Search for a target density among crystals of two elements

The aim is to find, among 12 crystals of two elements, one with a density of 4.576 g/cm³ to within 0.400 g/cm³. Candidates are calculated one after another using LDA in SIESTA. Listed below is the mean atomic mass of each candidate, known before the search.

```
candidate   structure  mean atomic mass (u)
ZrCl             R-3m                    63
MnS            P4/nmm                    43
InCd3      Cu3Au type                   113
CuO2         I4_1/amd                    32
TaP           WC type                   106
SnPb             P2/c                   163
W3C              Pnma                   141
Al7Ni          I4/mmm                    31
TaCu          WC type                   122
AgO          P4_2/mmc                    62
NbSe2       CdI2 type                    84
Si7Sn           P-43m                    39
```

For crystals of two elements, earlier results indicate that the density is mostly higher where the mean atomic mass is higher. This trend guides the choice.

1. For the first candidate, SnPb, the density comes out as 9.443 g/cm³.
2. The value is above the target. Moving to a lower mean atomic mass, the search turns to InCd3 (113 u), which gives 8.985 g/cm³.
3. A lower mean atomic mass is needed after this high result, and ZrCl, at 63 u, is calculated next, giving 4.968 g/cm³.

That crystal meets the target of 4.576 g/cm³, and the search stops here.